The task is to pick, from 11 crystals of space group R-3, a crystal whose maximum zone-centre phonon frequency without LO shift is 579.3 cm⁻¹, give or take 30.0 cm⁻¹. Each candidate is calculated in turn with PET-MAD-S 1.6, using UPET.

The table below lists the volume per atom of each candidate, known from earlier calculations.

\begin{tabular}{lr}
\hline
candidate & volume per atom (Å³) \\
\hline
Pt2Bi3Sb & 25.10 \\
Li2NbBiO6 & 11.15 \\
ZrCu2WO6 & 11.20 \\
Li2VSbO6 & 9.69 \\
HfZnF6 & 14.35 \\
Li6MoO6 & 9.68 \\
SnSb7 & 30.34 \\
Zr3CN & 14.94 \\
HfMoH2O6 & 8.98 \\
VAuO3 & 12.19 \\
Si & 18.19 \\
\hline
\end{tabular}

Let us use what is already known about crystals of space group R-3. For these crystals, earlier results show that a larger volume per atom mostly comes with a lower maximum zone-centre phonon frequency without LO shift, and this helps us decide which candidate to try.

We start with VAuO3, whose maximum zone-centre phonon frequency without LO shift comes out as 786.1 cm⁻¹.

Since the value exceeds the target, the next candidate should have a larger volume per atom. The calculation for Si, whose volume per atom is 18.19 Å³, gives 478.1 cm⁻¹.

Joining the last two results with a straight line points to a volume per atom near 16.22 Å³. We choose Zr3CN, whose volume per atom of 14.94 Å³ is closest, and get 574.5 cm⁻¹.

That is within the tolerance, which means we have found the crystal we wanted.